Which of 11 films that contain germanium has a work function of 4.69 eV, within 0.02 eV? We calculate the work function with PBE in GPAW 26.7.0, one candidate at a time. Here is the mean nearest-neighbour distance for each candidate, as found in earlier calculations.

| candidate | crystal structure | film | mean nearest-neighbour distance (Å) |
|---|---|---|---|
| PtGe(001) | Pnma | 9.2 Å | 2.5098 |
| NiPtSiGe(010) | P2_1/m | 5.4 Å | 2.3272 |
| SnGeSiC(11-20) | R3m | 5.7 Å | 2.0665 |
| Sr2Ge(110) | Pnma | 8.8 Å | 3.1230 |
| Zr2Si3Ge(001) | C2/m | 14.9 Å | 2.5736 |
| Pd2SiGe(010) | Pmc2_1 | 6.3 Å | 2.4413 |
| Re2SiGe(100) | P2_1 | 9.7 Å | 2.4801 |
| SiGe2Pb(11-20) | R3m | 8.5 Å | 2.5163 |
| Si3Ge3SnC(010) | Cm | 5.7 Å | 2.2130 |
| NiPdGe2(010) | Pmn2_1 | 11.3 Å | 2.4406 |
| LaIrGe3(100) | I4mm | 4.5 Å | 2.6291 |

Among films that contain germanium, earlier results show that the work function is mostly smaller when the mean nearest-neighbour distance is larger. This guides our choice of candidate.

We start with SiGe2Pb(11-20). The calculation gives 4.53 eV.

We are below the target, so we go to Pd2SiGe(010), whose mean nearest-neighbour distance of 2.4413 Å is smaller. This gives 4.29 eV.

This is a reminder that a rule of thumb can fail: Pd2SiGe(010) took us further from the target. The mean nearest-neighbour distance is not the only factor, so we keep searching. To bring the value up toward the target, we try NiPtSiGe(010), with a smaller mean nearest-neighbour distance of 2.3272 Å. The result is 4.68 eV.

This crystal matches the target closely enough, and the search is complete.